Using r2SCAN+rVV10 in the unnamed code, we calculate the band gap of 11 crystals of space group P4/mmm that contain oxygen one by one until we find a band gap of 2.154 eV within 0.100 eV. The crystal structures had been relaxed with PBEsol before these calculations.

For each candidate we already have the mean atomic mass, which is shown here.

\begin{tabular}{lr}
\hline
candidate & mean atomic mass (u) \\
\hline
BaHfIn2O6 & 64.15 \\
La2YAlO6 & 48.97 \\
BaSc2HfO6 & 50.17 \\
La2LuAlO6 & 57.58 \\
BaHfTi2O6 & 50.75 \\
La2ScAlO6 & 44.58 \\
Ru2SnPbO6 & 62.40 \\
Ru2SnPb3O9 & 72.43 \\
BaHfAl2O6 & 46.58 \\
BaHfFe2O6 & 52.35 \\
Ti2SnPbO6 & 51.76 \\
\hline
\end{tabular}

Among crystals of space group P4/mmm that contain oxygen, a higher mean atomic mass has so far mostly gone with a smaller band gap. This guides the choice of the next candidate.

Our first candidate, La2ScAlO6, gives 3.395 eV. The value exceeds the target. Next is BaHfFe2O6, with a higher mean atomic mass, namely 52.35 u. The calculation gives 0.000 eV. Fitting a straight line to the last two results points to a mean atomic mass of about 47.42 u. The nearest candidate left is BaHfAl2O6 with 46.58 u, and we find 2.536 eV. The linear estimate through the last two points is a mean atomic mass of about 47.45 u. We calculate La2YAlO6, whose mean atomic mass of 48.97 u is closest, and get 2.188 eV. The search ends here, since this is the crystal we wanted.